Finding the number of layers that gives MoTe2 (P6_3/mmc) the wanted minimum direct gap

The question is at which number of layers the minimum direct gap of MoTe2 (P6_3/mmc) reaches 1.058 eV, within 0.004 eV. I answered it with PBE+D2 calculations in Quantum ESPRESSO. The structures themselves come from an earlier relaxation with rev-vdW-DF2, not with the method used here. Only 1, 2, 3 and 4 layers are available as settings for the runs, so intermediate values can't be checked directly.

The first setting tried is 4 layers, which gives 1.046 eV. That first value was too low, and because it came from the setting at the edge of the range, there's just one direction left to try. 3 layers came next and gave 1.060 eV. That sits within the tolerance of the target, so no further runs are needed. Total: two runs.